Among 10 crystals that contain iridium, one with a density of states near the Fermi level of 0.50 states/eV per atom, to within 0.03 states/eV per atom, is sought. Each candidate is calculated in turn with PBEsol in Elk 10.4.9. All calculations use crystal structures relaxed previously with PBE. Below, each candidate is listed with its known mean atomic mass.

| candidate | mean atomic mass (u) |
|---|---|
| Mg3Ir (P6_3/mmc) | 66 |
| Ni2Pt2IrSi4 (P3m1) | 90 |
| NiIrRu2 (P3m1) | 113 |
| Al3Ir (P6_3/mmc) | 68 |
| LiIn2Ir (Heusler) | 107 |
| AgIrW2 (Pmm2) | 167 |
| IrO2 (rutile) | 75 |
| Mn3Ir (P6_3/mmc) | 89 |
| Ni3IrSi4 (R3) | 60 |
| IrTe2 (CdI2 type) | 149 |

Earlier results for crystals that contain iridium show that those with a higher mean atomic mass mostly have a higher density of states near the Fermi level. This trend guided the choice of candidates.

The search starts with Mn3Ir, which gives 1.10 states/eV per atom. This is too high, so a crystal with a lower mean atomic mass is next: Ni3IrSi4, at 60 u. It gives 0.29 states/eV per atom. A linear estimate from the last two results gives a mean atomic mass of about 68 u. Of the remaining candidates, Al3Ir (68 u) is closest. It yields 0.29 states/eV per atom. This is too low, so a crystal with a higher mean atomic mass is next: IrO2, at 75 u. It gives 0.50 states/eV per atom. This is the crystal that was looked for, and the search ends.